## Screening films that contain zirconium for a target density of states near the Fermi level

The question is which of 15 films that contain zirconium has a density of states near the Fermi level of 0.50 states/eV per atom, within 0.04 states/eV per atom. The density of states near the Fermi level is calculated with PBE in GPAW, one candidate after the other.

Earlier calculations provide the mean nearest-neighbour distance for all candidates, as listed here.

```json
[
  {"candidate": "Zr3Hf2Fe(11-20)", "crystal structure": "–", "film": "10 Å, Fe at the surface", "mean nearest-neighbour distance (Å)": 2.742},
  {"candidate": "LuZrSb(100)", "crystal structure": "I4/mmm", "film": "8.5 Å", "mean nearest-neighbour distance (Å)": 3.045},
  {"candidate": "ZrHfNiP(010)", "crystal structure": "P2_1/m", "film": "5.4 Å", "mean nearest-neighbour distance (Å)": 2.458},
  {"candidate": "ZrAl(11-20)", "crystal structure": "WC type", "film": "10.8 Å", "mean nearest-neighbour distance (Å)": 2.872},
  {"candidate": "Zr2AlNi(001)", "crystal structure": "–", "film": "8 Å, Al at the surface", "mean nearest-neighbour distance (Å)": 2.629},
  {"candidate": "ZrTe(001)", "crystal structure": "Pnma", "film": "10.6 Å", "mean nearest-neighbour distance (Å)": 2.871},
  {"candidate": "ZrHfSi4(100)", "crystal structure": "Pmma", "film": "7.3 Å", "mean nearest-neighbour distance (Å)": 2.528},
  {"candidate": "ZrHf3(10-10)", "crystal structure": "–", "film": "11 Å, Zr at the surface", "mean nearest-neighbour distance (Å)": 3.114},
  {"candidate": "ZrGa2(010)", "crystal structure": "Cmmm", "film": "13.0 Å", "mean nearest-neighbour distance (Å)": 2.806},
  {"candidate": "ZrTiC2(110)", "crystal structure": "P4/mmm", "film": "6.8 Å", "mean nearest-neighbour distance (Å)": 2.203},
  {"candidate": "ZrNbSiB(11-20)", "crystal structure": "R3m", "film": "6.8 Å", "mean nearest-neighbour distance (Å)": 2.312},
  {"candidate": "Zr2Si3Ge(001)", "crystal structure": "C2/m", "film": "22.3 Å", "mean nearest-neighbour distance (Å)": 2.578},
  {"candidate": "Zr9AlTl2(111)", "crystal structure": "–", "film": "8 Å, Tl at the surface", "mean nearest-neighbour distance (Å)": 3.006},
  {"candidate": "ZrTiSi2Ge2(110)", "crystal structure": "F222", "film": "4.4 Å", "mean nearest-neighbour distance (Å)": 2.554},
  {"candidate": "ZrHfSi2(100)", "crystal structure": "P2_1/m", "film": "10.6 Å", "mean nearest-neighbour distance (Å)": 2.623}
]
```

Among films that contain zirconium, a larger mean nearest-neighbour distance mostly goes with a higher density of states near the Fermi level. Earlier results show this, and the search uses it. Candidate 1 is ZrHf3(10-10), with a result of 1.35 states/eV per atom. The result is above the target. Next is Zr2Si3Ge(001), whose mean nearest-neighbour distance is smaller, at 2.578 Å. It gives 0.23 states/eV per atom. Linear estimate: a mean nearest-neighbour distance of about 2.707 Å. Nearest remaining candidate: Zr3Hf2Fe(11-20) (2.742 Å). Result: 1.11 states/eV per atom. The last two results give a linear estimate: a mean nearest-neighbour distance of about 2.628 Å. Of the candidates left, Zr2AlNi(001) is closest, at 2.629 Å. It gives 0.97 states/eV per atom. Too high. We pick a candidate with a smaller mean nearest-neighbour distance, ZrHfSi2(100) (2.623 Å). The result is 0.52 states/eV per atom. The search is complete. This is the crystal it was looking for.